Sought is the one among 12 films that contain tungsten whose surface energy equals 3.46 J/m² within 0.08 J/m². Each candidate is calculated in turn with PBEsol using the unnamed plane-wave code. From earlier calculations, the mean nearest-neighbour distance of every candidate is already known, as listed below.

```
candidate        crystal structure    film  mean nearest-neighbour distance (Å)
TaWSi4(010)                   Cmmm  12.0 Å                                 2.56
CoW(11-20)                 WC type   4.0 Å                                 2.44
WMo2(010)                     C2/m   8.9 Å                                 2.65
W3Mo2(110)                  I4/mmm   8.9 Å                                 2.66
Al4CuW(110)                   Cmme   6.7 Å                                 2.53
WO2(001)                    rutile   5.3 Å                                 1.90
W3Si4Ge2(010)                 C2/m   6.9 Å                                 2.53
NbWSi2C4(11-20)               P3m1   4.7 Å                                 1.89
ZrWC2(11-20)                 P-6m2   9.3 Å                                 2.13
WMo5(100)                     P2/m   5.4 Å                                 2.51
WPbO4(001)                  I4_1/a  11.9 Å                                 1.91
TiIr2WO8(010)                 Immm   9.7 Å                                 1.92
```

In earlier results for films that contain tungsten, those with a larger mean nearest-neighbour distance were mostly the ones with a higher surface energy. This is used to pick the next candidate. For TaWSi4(010), the first candidate, the result is 2.49 J/m². Since the result is too low, the next candidate has a larger mean nearest-neighbour distance. W3Mo2(110), with 2.66 Å, gives 3.41 J/m². Since the result falls within the tolerance of the target, this crystal is the answer and the search ends.